We searched 14 films that contain germanium for one with an electron affinity of 3.810 eV, within 0.100 eV, computing the electron affinity of each candidate in turn with r2SCAN in GPAW. The crystal structures had been relaxed beforehand with PBE.

From earlier calculations, the candidates have the following values of band gap.

| candidate | crystal structure | film | band gap (eV) |
|---|---|---|---|
| Ge2PbTe3(11-20) | – | 13 Å, Pb at the surface | 0.68 |
| Ge4Br(0001) | – | 13 Å, H-capped, Br at the surface | 0.26 |
| GeTe(11-20) | R3m | 8.4 Å | 0.85 |
| CdGe2Te3(11-20) | – | 13 Å, Cd at the surface | 0.64 |
| GeSn(001) | Pmma | 6.3 Å, H-capped | 0.83 |
| SiGe3(11-20) | P3m1 | 6.0 Å, H-capped | 2.19 |
| Si3GeSn2(010) | Cm | 4.1 Å, H-capped | 2.04 |
| SiGeSn2(110) | C2/m | 12.2 Å, H-capped | 1.06 |
| SiGe(11-20) | wurtzite | 5.9 Å, H-capped | 2.45 |
| GeO2(100) | rutile | 8.9 Å | 2.47 |
| Si2GeC(100) | Pmn2_1 | 8.6 Å | 0.53 |
| ZrGeTe4(110) | Cmc2_1 | 7.7 Å | 0.52 |
| Ge4F(0001) | – | 13 Å, H-capped, F at the surface | 0.30 |
| SiGeSn(010) | Cm | 4.2 Å, H-capped | 2.15 |

Since films that contain germanium with a larger band gap have mostly shown a smaller electron affinity in earlier results, the candidates are chosen with this in mind.

Starting with SiGe(11-20), we obtain 2.820 eV. This is too low, so we turned to a crystal with a smaller band gap: Si3GeSn2(010), whose band gap is 2.04 eV, gives 3.088 eV. The last two results, taken on a straight line, call for a band gap near 0.94 eV, and the best match remaining, GeTe(11-20) with 0.85 eV, gives 4.075 eV. A linear estimate from the last two results points to a band gap of about 1.17 eV. Among those left, SiGeSn2(110) (1.06 eV) is closest, with a result of 3.834 eV. The result falls within the tolerance, so this is the crystal the search was looking for.